# Finding a crystal with a given band gap among crystals with the rock-salt structure

The aim is to find which of 10 crystals with the rock-salt structure has a band gap of 3.23 eV, within 0.20 eV. The band gap is calculated with PBE in the unnamed code, one candidate at a time.

The table below gives the shortest interatomic distance of each candidate, taken from earlier calculations.

| candidate | shortest distance (Å) |
|---|---|
| PbSe | 3.11 |
| NaCl | 2.85 |
| LiBr | 2.76 |
| KBr | 3.35 |
| RbBr | 3.51 |
| TaN | 2.21 |
| SrO | 2.60 |
| VN | 2.06 |
| PbS | 3.00 |
| NbN | 2.21 |

In earlier results for crystals with the rock-salt structure, candidates with a larger shortest interatomic distance have mostly had a larger band gap. This is used here to narrow the choice.

The search starts with NbN. Its calculated band gap is 0.00 eV. As the result falls short of the target, we turn to a crystal with a larger shortest interatomic distance, namely NaCl (2.85 Å), which yields 5.00 eV. Joining the last two results with a straight line points to a shortest interatomic distance of about 2.62 Å. Among those still untried, SrO (2.60 Å) is nearest, and its result is 3.33 eV. With a result of 3.33 eV, SrO meets the target of 3.23 eV. The search took three runs.